Finding the pressure that gives NbPbNO2 (P4/mmm) a target density

The density of NbPbNO2 (P4/mmm) depends on the pressure. Which pressure gives 8.63 g/cm³, within 0.02 g/cm³? PBEsol calculations in CP2K are used to find out. Runs are available only at 0, 3, 6 and 12 GPa.

At 0 GPa, the first run gives 8.50 g/cm³.
The value is too low, and pressure raises the density. So 6 GPa comes next. It gives 8.75 g/cm³.
A straight line through the two latest runs meets the target at about 3.1 GPa. At 3 GPa, the nearest setting, the run gives 8.63 g/cm³.
This meets the target of 8.63 g/cm³. No further runs.

For reference, the table repeats all runs in the order they were carried out.

| pressure (GPa) | density (g/cm³) |
|---|---|
| 0 | 8.50 |
| 6 | 8.75 |
| 3 | 8.63 |